At which biaxial strain in the (001) plane does the density of Sc2AlN3 (Immm) reach 4.22 g/cm³, within 0.01 g/cm³? This is answered here by calculations with r2SCAN in the unnamed plane-wave code. For reference, the available settings are -0.5, 0, +0.5 and +1 %, and no others.

At -0.5 %, the first calculation yields 4.25 g/cm³.

It is known that stretching a crystal usually lowers its density. With the current value too high, the next setting to try is 0 %, which yields 4.22 g/cm³. With this, the target of 4.22 g/cm³ is reached within the tolerance, and no further runs are needed.